This section determines, by GLLB-SC calculations in GPAW 26.7.0, the biaxial strain in the (11-20) plane for which the band gap of Mg2PBr (R3m) is 1.968 eV, within 0.020 eV. The crystal structures were relaxed beforehand with PBE, a different method from the one used for these values. Results may be obtained at -3, -2, -1 and 0 %, but not at intermediate or other settings.

A first calculation at 0 % gives a value of 2.083 eV. At the limit of the range the value obtained was higher than required. The search therefore moves inward to -1 %, for which the calculation gives 2.003 eV. The next run continues in the same direction, to -2 %, as the last step did not go far enough. It gives 1.928 eV. Between the adjacent settings -2 % and -1 % the calculated value passes the target of 1.968 eV, but neither result is within the tolerance. Interpolating linearly gives an estimated setting of about -1.5 %. The closest result obtained is that for -1 %, 2.003 eV.

All calculations described above are summarized below in chronological order.

| strain (%) | band gap (eV) |
|---|---|
| 0 | 2.083 |
| -1 | 2.003 |
| -2 | 1.928 |